We search for the biaxial strain in the (10-10) plane at which the density of WS2 (R3m) reaches 7.461 g/cm³ within 0.030 g/cm³, computing each run with optB88-vdW in CP2K 2026.2. The setup permits runs at -2, -1, 0, +1 and +2 %. No intermediate or further settings enter the calculation.

We start at 0 % and obtain 7.507 g/cm³. The current value is too high. Since stretching a crystal usually lowers its density, the search moves to +1 %, which gives 7.380 g/cm³. The target of 7.461 g/cm³ lies between the results for the neighbouring settings 0 % and +1 %, but neither result falls within the tolerance. The closest is 0 % with 7.507 g/cm³. A straight line between the two results reaches the target at about +0.4 %.